The task is to set the biaxial strain in the (001) plane so that the density of GaSb (zinc blende) is 5.51 g/cm³, give or take 0.01 g/cm³. We use PBEsol calculations in the unnamed code. Only the following settings are possible for the runs: -2, -1, 0, +1 and +2 %.

At 0 %, the first run gives 5.57 g/cm³. The value so far is too high. We know that stretching a crystal usually lowers its density. So the next run used +1 %. It gave 5.51 g/cm³. This is within the tolerance, and the search is finished.